We look for the pressure at which La2ScGaO6 (P4/mmm) has a density of 7.354 g/cm³. A difference of 0.030 g/cm³ is allowed. The runs use LDA in Quantum ESPRESSO 7.5. We can only run the calculation at 0, 5, 10 and 20 GPa. No other settings are available.

At 0 GPa, the first run gives 6.768 g/cm³.
With the value too low, and knowing that pressure raises the density, we choose 5 GPa. This run gives 6.934 g/cm³.
The linear estimate from the last two runs is about 17.7 GPa. The closest setting we can use is 20 GPa. There the result is 7.366 g/cm³.
The value matches 7.354 g/cm³ within the tolerance, and no further run is needed.